### Finding the biaxial strain in the (110) plane that gives TaNbCu6Te8 (P-42m) a prescribed volume per atom

The volume per atom of TaNbCu6Te8 (P-42m) is to be brought to 26.85 Å³, with a tolerance of 0.06 Å³, by varying the biaxial strain in the (110) plane. All values are obtained from PET-MAD-S 1.6 calculations in UPET. Only a limited set of settings is available for the calculations, namely -1.6, -0.8, 0, +0.8 and +1.6 %.

The search is begun at −0.8 %, where 26.21 Å³ is found. The next setting is fixed by the observation that stretching a crystal usually gives it more volume. As the present value is too low, the run is made at +0.8 %. It gives 26.74 Å³. The last step went in the right direction but not far enough, so the setting is moved further, to +1.6 %. This gives 27.02 Å³. The search is ended without success. Although 26.85 Å³ is bracketed by the results for +0.8 % and +1.6 %, both lie outside the tolerance. The best available setting is +0.8 %, with 26.74 Å³, while interpolation suggests that the target would be reached at about +1.11 %.